## Biaxial strain in the (10-10) plane as a means to set the mean nearest-neighbour distance of NbN (WC type)

The target is a mean nearest-neighbour distance of 2.212 Å ± 0.003 Å for NbN (WC type). The required biaxial strain in the (10-10) plane is found from revTPSS runs in VASP. Calculations are available only at -3.6, -2.4, -1.2 and 0 %.

A first calculation at 0 % yields 2.229 Å. The current value is too high, and stretching a crystal usually moves its atoms apart. The search therefore moves to -1.2 %, with 2.211 Å. This meets the target of 2.212 Å within tolerance, ending the search after two runs. Interpolation between the runs places exactly 2.212 Å at about -1.13 %.